This search aimed to find, among 12 crystals of space group Cmm2, one whose density came within 0.200 g/cm³ of 2.678 g/cm³. Each candidate was calculated in turn with MACE-MPA-0 using MACE. The mean atomic mass of each candidate was already known and is listed in the following table.

| candidate | mean atomic mass (u) |
|---|---|
| Li4Mg2SiSn | 28 |
| Mg2BiSb3O12 | 45 |
| SiGeSn2Se8 | 81 |
| SiGeSn2S8 | 50 |
| ZrSiSn2O8 | 40 |
| ZrHf4Pb5O15 | 83 |
| Si2GeC | 35 |
| Ti2TaVS8 | 49 |
| HfSiSn2O8 | 48 |
| HfCo5NiGe6 | 74 |
| TiSiSn2O8 | 37 |
| TiTaMo2 | 105 |

The choice was guided by earlier results for crystals of space group Cmm2, in which a higher mean atomic mass mostly went with a higher density. First, ZrHf4Pb5O15 was calculated, with a result of 9.402 g/cm³. The result was too high. A candidate with a lower mean atomic mass was therefore chosen, Li4Mg2SiSn at 28 u, and it gave 2.627 g/cm³. This crystal therefore matched the target of 2.678 g/cm³, and the search was complete after two runs.